**Finding the biaxial strain in the (010) plane that gives Ta2Co5Ir (Amm2) a chosen mean nearest-neighbour distance**

The goal here is to find the biaxial strain in the (010) plane at which Ta2Co5Ir (Amm2) has a mean nearest-neighbour distance of 2.506 Å, within 0.001 Å. We answer this with MACE-MPA-0, using MACE 0.3.16. The runs can only be made at the following settings: -3.6, -2.4, -1.2 and 0 %.

At -3.6 %, the first run gives a value of 2.494 Å.

To correct a value that is too low, we use the fact that stretching a crystal usually moves its atoms apart. This leads to -2.4 %, and the run gives 2.505 Å. That is close enough to 2.506 Å, and no further runs are needed.